## Finding the biaxial strain in the (11-20) plane that gave AlCu7 (R-3m) a set mean nearest-neighbour distance

The question was at which biaxial strain in the (11-20) plane the mean nearest-neighbour distance of AlCu7 (R-3m) came to 2.53 Å, within 0.01 Å. This was answered by EAM calculations in LAMMPS 22 Jul 2025. The runs were limited to -2.4, -1.6, -0.8 and 0 %. No other settings were possible.

Started at 0 %. Result: 2.55 Å. So far the result was too high. It is known that stretching a crystal usually moves its atoms apart. On that basis -0.8 % was chosen next. It gave 2.53 Å. The result lay within the tolerance, so the search stopped there.